Exercise: screening crystals that contain titanium by longitudinal speed of sound

Calculations with PET-OMAD-S in UPET, one candidate at a time, are used to find which of 8 crystals that contain titanium has a longitudinal speed of sound of 6.56 km/s, within 0.07 km/s. We start from known values. The volume per atom of each candidate has been calculated before, and the table shows the results.

```
candidate     structure  volume per atom (Å³)
TiAlWC            P-6m2                  13.2
Ti4NbN5            R-3m                   9.5
TiTaVC2             R3m                  11.4
ZrTi2Mo2N5         C2/m                  10.1
Zr2HfTiSi3Ge         Pm                  16.8
Ti3Mo3C5             Cm                  10.8
HfTi3N2            Amm2                  12.8
Sc7Ti             P-6m2                  22.5
```

Since earlier results for crystals that contain titanium show the longitudinal speed of sound mostly falling as the volume per atom rises, we choose candidates with this in mind.

1. For the first candidate, Ti3Mo3C5, we obtain a longitudinal speed of sound of 7.63 km/s.
2. This is too high, so we turn to a crystal with a larger volume per atom: Zr2HfTiSi3Ge, with 16.8 Å³. It gives 5.97 km/s.
3. The linear estimate from the last two results is a volume per atom of about 14.7 Å³. We take TiAlWC, whose volume per atom of 13.2 Å³ is nearest, and obtain 6.09 km/s.
4. Since the value is too low, we look for a smaller volume per atom. TiTaVC2, at 11.4 Å³, gives 6.39 km/s.

Let us take stock. The rule behind the search, applied to the results we have, says the wanted crystal should have a volume per atom from 10.8 Å³ to 11.4 Å³. Checking the untried candidates shows that none has a value there. The search therefore finishes without a match, and the closest result is still TiTaVC2's, at 6.39 km/s.